Locating a prescribed volume per atom within a set of crystals that contain cadmium

The question is which of 12 crystals that contain cadmium has a volume per atom of 25.48 Å³, to within 0.80 Å³. Candidates are calculated one after the other with PET-OMAD-S in UPET 0.3.1. For each candidate the mean atomic mass is known in advance, as listed below.

```
candidate     structure  mean atomic mass (u)
Sc2ZnCd         Heusler                    67
Cd2HgSeS2          P3m1                    95
MgCdW2O6             R3                    60
Zn2CdO3           I-4m2                    49
ZnCdHg10Te12         P1                   155
CdPd          CsCl type                   109
CsCdSb           P4/nmm                   122
Cd6HgTe6Se           Cm                   123
Be4CdS5             R3m                    31
MgZn2CdS4          P3m1                    49
Cd5TeSe2S2         Imm2                    91
Cd5HgSeS5          P3m1                    83
```

Among crystals that contain cadmium, the mean atomic mass and the volume per atom mostly rise together, according to earlier results. The search uses this relation.

The first candidate is Sc2ZnCd. Its volume per atom comes out as 19.67 Å³. The target lies above this value. The next crystal should have a higher mean atomic mass, and Cd2HgSeS2, at 95 u, is chosen. Its result is 26.02 Å³. This crystal meets the target of 25.48 Å³ within the tolerance. Two runs were needed in total.